## Matching a wanted volume per atom among crystals that contain sulfur

Here the question is which crystal among 8 crystals that contain sulfur reaches a volume per atom of 26.0 Å³, within 0.2 Å³. We calculate the volume per atom candidate by candidate with PBEsol in GPAW.

The mean atomic mass of every candidate is known in advance and is given in the following table.

| candidate | structure | mean atomic mass (u) |
|---|---|---|
| Bi3Se2S | P-3m1 | 136 |
| Na2MnGeS4 | I-42m | 38 |
| Nb4P4Se3S | C2 | 64 |
| Ge2Sn2TeSeS2 | P1 | 82 |
| MgZnPbS3 | P3m1 | 66 |
| Zn2CdS3 | Cmc2_1 | 57 |
| Ba3Pb3P4S16 | C2/m | 64 |
| TaNbS8 | P422 | 53 |

Since earlier results for crystals that contain sulfur show that those with a higher mean atomic mass mostly have a larger volume per atom, we let the mean atomic mass guide our choice.

1. Our first choice is MgZnPbS3. Its volume per atom is 19.4 Å³.
2. The result lies below the target. Following the rule of thumb, we pick a crystal whose mean atomic mass is higher, namely Bi3Se2S (136 u), and obtain 26.0 Å³.

With this result the search is over, because this crystal is the one being sought.